### Screening crystals that contain oxygen for a chosen density

Among 8 crystals that contain oxygen, I want the one whose density comes to 10.7 g/cm³ within 0.1 g/cm³. The density is calculated with SevenNet-l3i5 in SevenNet 0.13.0, candidate by candidate.

The mean atomic mass is already known for every candidate:

```
candidate         mean atomic mass (u)
Mg2ZnHgO4 (P4mm)                 47.32
ScAl2GaO6 (Imm2)                 26.46
TiWO5 (Cc)                       44.53
MgCd3Sn2O8 (Pm)                  51.92
LiAu3O2 (R-3m)                  104.97
Sc4Ti3O12 (R-3)                  27.13
Sc2TaNbO8 (C2)                   40.98
Ce2TaPO8 (Cm)                    51.68
```

For crystals that contain oxygen, earlier results suggest that the density is mostly higher where the mean atomic mass is higher. I pick candidates on that basis.

For Ce2TaPO8, the first candidate, the density is 6.9 g/cm³. That is below the target. I move to a higher mean atomic mass and take LiAu3O2 (104.97 u), which gives 10.7 g/cm³. That is the one. I stop here.